## ZrMoCS (P-6m2): setting the density by biaxial strain in the (0001) plane

At which biaxial strain in the (0001) plane does the density of ZrMoCS (P-6m2) reach 6.770 g/cm³, within 0.006 g/cm³? Calculations with PET-MAD-S 1.6 in UPET answer this. At settings other than -0.5, 0, +0.5 and +1 %, no runs can be done.

With 0 % as the starting point, the value is 6.728 g/cm³.

It is known that stretching a crystal usually lowers its density. With the current value too low, that points to −0.5 %, and the run there gives 6.770 g/cm³. This falls within the tolerance, so the search for 6.770 g/cm³ ends with two runs.